# Selecting from crystals of the Cu3Au type that contain platinum by density of states near the Fermi level

The target is a density of states near the Fermi level of 0.493 states/eV per atom within 0.050 states/eV per atom. Candidates are 11 crystals of the Cu3Au type that contain platinum, calculated successively with LDA in FLEUR MaX-R8.1. Before these calculations, each structure was relaxed with r2SCAN.

The mean atomic mass, already known, is listed for each candidate:

| candidate | mean atomic mass (u) |
|---|---|
| Pd3Pt | 128.6 |
| PtRh3 | 126.0 |
| Au3Pt | 196.5 |
| CdPt3 | 174.4 |
| Fe3Pt | 90.7 |
| V3Pt | 87.0 |
| AgPt3 | 173.3 |
| Pt3Rh | 172.0 |
| TiPt3 | 158.3 |
| AlPt3 | 153.1 |
| Pt3Sn | 176.0 |

Earlier results for crystals of the Cu3Au type that contain platinum show that a higher mean atomic mass mostly goes with a lower density of states near the Fermi level, which guides the choice.

For PtRh3, the first candidate, the density of states near the Fermi level is 1.576 states/eV per atom.

This is too high, so a crystal with a higher mean atomic mass follows: Au3Pt (196.5 u), giving 0.508 states/eV per atom.

This crystal is the one sought, and the search ends.